We determine the biaxial strain in the (0001) plane at which the isotopically pure lattice thermal conductivity at 300 K of Al2GaAsP2 (P3m1) reaches 35 W/(m K) to within 1 W/(m K), using PET-MAD-S 1.6 calculations performed with UPET. Runs could be performed exclusively at 0, +1, +2 and +3 %, and no intermediate settings were considered.

We begin at 0 %, which gives 44 W/(m K). A result that is too high at the outermost setting leaves only one direction open. The subsequent run therefore used +1 %, for which the value was 42 W/(m K). The last step went in the right direction but not far enough, so the next run is made further on, at +2 %. It gives 39 W/(m K). A straight line through the last two runs reaches the target at approximately +3.3 %. The nearest available setting, +3 %, gives 35 W/(m K). The value thus meets the target of 35 W/(m K) within the stated tolerance, and the search ends here after four runs.